We set out to find which pressure gives Ba2SnPbO6 (P4/mmm) a lattice parameter a of 4.186 Å, within 0.004 Å, by calculating with PBEsol in VASP 6.6.1. The choice is limited, as the calculations can be carried out only at 0, 2.5, 5 and 10 GPa.

We begin at 0 GPa, which yields 4.213 Å. Because pressure usually shortens the lattice parameters, a value that is too high points towards 2.5 GPa. Running that setting yields 4.187 Å. This falls within the tolerance of the target, and the search ends after two runs.